# Picking out one of the crystals of two elements by its density

We're looking among 13 crystals of two elements for one with a density of 4.1 g/cm³, to within 0.4 g/cm³. We work through them one by one, using PBE in VASP 6.6.1. We already have the mean atomic mass for every candidate, listed below.

| candidate | structure | mean atomic mass (u) |
|---|---|---|
| B6Br | Pm-3m | 21 |
| AgCl | wurtzite | 72 |
| InAs | P6/mmm | 95 |
| K4Cl3 | P1 | 38 |
| BeSe2 | I4/mmm | 56 |
| Mg3B | P2_1 | 21 |
| Ta4Cu | Pm-3m | 157 |
| Si4Se3 | P-43m | 50 |
| SrRe2 | cubic Laves | 153 |
| SrSi | Cmcm | 58 |
| Ti4C | I4/mmm | 41 |
| CuMo | P4/mmm | 80 |
| Na2N | P-3m1 | 20 |

For crystals of two elements, a higher mean atomic mass has mostly gone with a higher density in earlier results, so that's a useful guide here.

Starting with SrSi, the result is 3.5 g/cm³. Since the result is below the target, we pick AgCl with its higher mean atomic mass of 72 u. That gives 4.3 g/cm³. So the search stops here: this crystal is the one, found after two runs.